For AlBN2 (Pmm2), the question is which pressure yields a lattice parameter b of 6.3333 Å, within 0.0300 Å. The answer is sought through rev-vdW-DF2 calculations performed with Quantum ESPRESSO. Results can be obtained at 0, 1.5, 3 and 4.5 GPa. Intermediate or additional settings are not available.

The first run, at 0 GPa, gives 6.7798 Å.

At this stage the result is too high. It is known that pressure usually shortens the lattice parameters. The search therefore moves to 3 GPa, where the value is 6.3175 Å.

This lies within the tolerance, and the search ends here.